Finding the biaxial strain in the (0001) plane that gives SnC (P6_3mc) a target strain normal to the plane

Calculations with PBEsol in the unnamed code are used to find out at which biaxial strain in the (0001) plane the strain normal to the plane of SnC (P6_3mc) equals −0.3 %, to within 0.1 %. No run can be made at settings other than -1.6, -0.8, +0.8 and +1.6 %.

The starting point is −1.6 %, and the result there is 0.6 %. A result that is too high can be corrected with a known relation, namely that a crystal that is stretched in a plane usually gets thinner across it. Following it, the search continues at −0.8 %, which gives 0.3 %.

A straight line through the last two runs reaches the target at about +0.80 %. The nearest available setting is +0.8 %, which gives −0.3 %. That is close enough to the target of −0.3 %, and the search stops after three runs.